## Matching a target volume per atom among crystals of space group I4/mmm

This search looked for a crystal among 12 crystals of space group I4/mmm whose volume per atom came to 21.5 Å³ within 0.2 Å³, calculating each candidate in turn with PBEsol in the unnamed plane-wave code.

The mean atomic mass was already known for every candidate, as listed below.

| candidate | mean atomic mass (u) |
|---|---|
| MoPb2 | 170.12 |
| TaNb4N5 | 62.26 |
| GaNi7P2 | 54.25 |
| Mn2Al | 45.62 |
| Sc2Ga2As3N | 58.52 |
| AlAg8 | 98.88 |
| DyFe2Si2 | 66.07 |
| Ti3Pd2 | 71.29 |
| Ru2Mo | 99.36 |
| Sr2ZrO4 | 47.21 |
| V8Au | 67.17 |
| AlAu2 | 140.31 |

Earlier results for crystals of space group I4/mmm had shown that those with a higher mean atomic mass mostly had a larger volume per atom. This guided the choice of candidates.

First, TaNb4N5 was calculated, giving 10.5 Å³. This was too low, so a crystal with a higher mean atomic mass came next: MoPb2, with 170.12 u. It gave 21.5 Å³. The result matched the target of 21.5 Å³ within the tolerance, so this crystal was the one sought.